The question here is which of 15 crystals of three elements has a transverse speed of sound of 3.05 km/s, within 0.09 km/s. The transverse speed of sound is calculated one candidate at a time with PET-OMat-S in UPET 0.3.1. For all candidates, the mean atomic mass is known in advance. The values are as follows.

```
candidate  structure  mean atomic mass (u)
In2Ni3Au      P6/mmm                100.45
Ba2SrSi6       P-3m1                 58.98
Co5AuSn6       P-3m1                100.32
GaIn2As3       I-4m2                 87.35
GdLuTe2         R-3m                146.85
In5Sb4As         R3m                113.61
W5Mo3N8           Cm                 82.44
Al4AsP3        Pm-3m                 34.47
CdPb2S3         Immm                103.83
Ti2AlCu       I4/mmm                 46.57
Ta6GaPb         Pm-3                170.33
Al3PtRu2      P4/mmm                 79.69
Mn3SeS2        I-4m2                 51.32
ZrNbN2          C2/m                 53.04
Sc3GaN4        P-43m                 32.58
```

Earlier results for crystals of three elements show that those with a higher mean atomic mass mostly have a lower transverse speed of sound. This guides the choice of the next candidate.

The first candidate is Ta6GaPb, and its transverse speed of sound comes out as 1.55 km/s.

That is below the target, so we choose Co5AuSn6, whose mean atomic mass of 100.32 u is lower. It gives 2.02 km/s.

To bring the value up, we go to a lower mean atomic mass. The candidate ZrNbN2, at 53.04 u, gives 3.67 km/s.

Following a straight line through the last two results, the target should lie near a mean atomic mass of 70.81 u. The closest remaining candidate, Al3PtRu2 at 79.69 u, gives 3.12 km/s.

This crystal therefore meets the requirement, which completes the search.